Crystals of space group I-4m2: a search by elastic constant C13

In this exercise I search 10 crystals of space group I-4m2 for an elastic constant C13 of 48.04 GPa, within 4.00 GPa, calculating one candidate at a time with MACE-MPA-0 in MACE.

From earlier calculations I already know the volume per atom of every candidate:

```
candidate  volume per atom (Å³)
GaIn2Sb3                  33.92
TaAl2Cu                   15.30
YTaSiGeO8                 11.91
AlGa4As4P                 23.02
In3Sb2P                   32.64
Hf4CN                     15.89
GaIn4As4P                 27.90
TaNbAl2O8                 11.01
CeCuAgGe2                 19.23
Si4SnC5                   11.56
```

For crystals of space group I-4m2, a larger volume per atom has mostly gone with a lower elastic constant C13 in earlier results, and this guides my choice.

1. I begin the search with Si4SnC5 and obtain 145.36 GPa.
2. The result is above the target. I therefore choose In3Sb2P, with a larger volume per atom of 32.64 Å³, and get 39.08 GPa.
3. This is too low, so I take a crystal with a smaller volume per atom next: GaIn4As4P, whose volume per atom is 27.90 Å³. It gives 47.88 GPa.

This is the crystal I was looking for, so the search ends after three runs.